We want to find the pressure at which LiGaSiO4 (C2/m) has a band gap of 4.42 eV, give or take 0.06 eV. To do so, we run calculations with r2SCAN in GPAW 26.7.0. The atomic positions and cell shapes come from an earlier relaxation with PBEsol, a different method from the one used for the values themselves. The calculations can only be carried out at a fixed set of settings, namely 0, 4, 8 and 12 GPa.

Starting at 0 GPa, the calculation returns 4.30 eV. The first run already used a setting at one end of the available range, and its result came out too low. That leaves only settings on one side to try, so the next run uses 8 GPa. It gives 4.83 eV. The target lies between the results at 0 GPa and 8 GPa, so the next run is at 4 GPa, between the two. It gives 4.58 eV. Two adjacent settings, 0 GPa and 4 GPa, produce results on opposite sides of 4.42 eV, but both are too far from it to count. The search therefore finds no suitable setting. The closest result belongs to 0 GPa, at 4.30 eV, and linear interpolation between the two puts the target near 1.7 GPa.